**Pressure and the electronic permittivity of Al2CO (P-6m2)**

We search for the pressure that brings the electronic permittivity of Al2CO (P-6m2) to 5.16 within 0.01, using LDA in Quantum ESPRESSO 7.5. These calculations use structures previously relaxed with PBEsol. We can run calculations only at 0, 3, 6 and 9 GPa.

At 6 GPa, the first run yields 5.19. Too high. Since one point does not fix the direction, a second run at 9 GPa follows and yields 5.15. That result meets the tolerance, and the search ends after two runs. An interpolation between runs puts the exact value of 5.16 near 8.25 GPa.